Among 11 films with (100) faces, one is sought whose ionisation energy lies within 0.10 eV of 4.82 eV. Each candidate is calculated in turn with PBEsol in Quantum ESPRESSO. The candidates and their band gap, as obtained in earlier calculations, are set out below.

<table>
<tr><th>candidate</th><th>crystal structure</th><th>film</th><th>band gap (eV)</th></tr>
<tr><td>KCu3S2(100)</td><td>C2/m</td><td>19.8 Å</td><td>0.29</td></tr>
<tr><td>Ga5As2P3(100)</td><td>C2</td><td>13.1 Å</td><td>0.92</td></tr>
<tr><td>Sr4Sb2O(100)</td><td>I4/mmm</td><td>4.9 Å</td><td>0.82</td></tr>
<tr><td>TiWO4(100)</td><td>Imm2</td><td>8.0 Å</td><td>0.21</td></tr>
<tr><td>InCd2CuS4(100)</td><td>I-42m</td><td>14.1 Å</td><td>0.70</td></tr>
<tr><td>GaNO4(100)</td><td>I-4</td><td>9.1 Å</td><td>3.08</td></tr>
<tr><td>BAsO4(100)</td><td>I-4</td><td>4.5 Å</td><td>2.71</td></tr>
<tr><td>NaSbO3(100)</td><td>Pnma</td><td>11.0 Å</td><td>0.90</td></tr>
<tr><td>In2CuPS2(100)</td><td>I-4m2</td><td>8.0 Å</td><td>0.33</td></tr>
<tr><td>GaInO3(100)</td><td>C2/m</td><td>6.4 Å</td><td>1.99</td></tr>
<tr><td>ScNbO4(100)</td><td>Pmn2_1</td><td>6.8 Å</td><td>2.44</td></tr>
</table>

Among films with (100) faces, earlier calculations indicate that a larger band gap usually goes with a higher ionisation energy, and the search is guided accordingly. Candidate 1: KCu3S2(100). Result: 3.44 eV. This is too low, so a crystal with a larger band gap is taken next: NaSbO3(100), with 0.90 eV. It gives 6.23 eV. Estimate (straight line through the last two results): band gap about 0.59 eV. Nearest remaining: InCd2CuS4(100) (0.70 eV). Result: 4.94 eV. This is too high, so a crystal with a smaller band gap is taken next: In2CuPS2(100), with 0.33 eV. It gives 4.84 eV. This is the crystal that was sought, and the search ends.